Using r2SCAN in the unnamed code, we look for the pressure at which the density of MgSiAs2 (I-42d) equals 3.613 g/cm³ to within 0.005 g/cm³. We can run the calculation at 0, 0.5, 1 and 2 GPa, and at no other setting.

Our starting point is 0 GPa, which gives 3.589 g/cm³.

The result so far is too low, and pressure raises the density. On that basis the search continues with 0.5 GPa, which returns 3.616 g/cm³. With this result inside the tolerance, the search is complete. It took two runs in total.